Candidates for a given effective hole mass among crystals of 5 elements

It is to be found which of 10 crystals of 5 elements reaches an effective hole mass of 1.391 mₑ to within 0.070 mₑ. For this, PBEsol calculations in VASP are run on one candidate at a time. The band gap of each candidate, as known from earlier calculations, is listed in the following table.

| candidate | structure | band gap (eV) |
|---|---|---|
| SrMgMoPbO6 | I-4 | 2.07 |
| AlGaCu2Te2Se2 | C2 | 0.41 |
| BaSrTiPbO6 | F-43m | 1.70 |
| Li4GeSn3N4O4 | P1 | 1.84 |
| ScGaInBN4 | P2/m | 1.34 |
| Al2Ga2GeSb2Te | C2 | 0.61 |
| CaMgAlAgS4 | I-4 | 2.16 |
| Cs2InAgClF5 | I4mm | 1.82 |
| Mg3Zn6Cd3Se8S4 | Cm | 1.14 |
| Mg2ZrHfTi2O10 | Cm | 3.06 |

In choosing candidates, use is made of earlier results for crystals of 5 elements, in which a larger effective hole mass was mostly found where the band gap was larger.

1. A first calculation was made for Mg3Zn6Cd3Se8S4, giving 0.381 mₑ.
2. Since the result was too low, SrMgMoPbO6 was chosen next for its larger band gap of 2.07 eV. A value of 1.327 mₑ was obtained.

With this result, the crystal sought is identified, and the search is stopped.